## Tuning the mean nearest-neighbour distance of Mg2Sn (antifluorite) by pressure

Calculations with PBE in VASP are used to find the pressure that brings the mean nearest-neighbour distance of Mg2Sn (antifluorite) to 2.95 Å, within 0.01 Å. Calculations can be done at 0, 1, 2 and 3 GPa and at no other setting.

At 1 GPa, the first run gives 2.93 Å. It is known that pressure usually brings the atoms closer together. With the current value too low, the search continues at 0 GPa, which yields 2.95 Å. This is within the tolerance, and the search ends.